At which pressure does the density of CdS (zinc blende) reach 5.019 g/cm³, within 0.020 g/cm³? We answer this with calculations using PBE in Quantum ESPRESSO 7.5. For this question, the set of allowed settings is fixed: 0, 2, 4 and 6 GPa.

We start at 0 GPa. The result is 4.589 g/cm³.

The next run uses 2 GPa and gives 4.749 g/cm³. This choice follows from two facts: the value so far is too low, and pressure raises the density.

A linear estimate from the last two runs puts the target near 5.4 GPa. We use the closest available setting, 6 GPa. It gives 5.028 g/cm³.

This lies within the tolerance around the target, and the search is complete after three runs.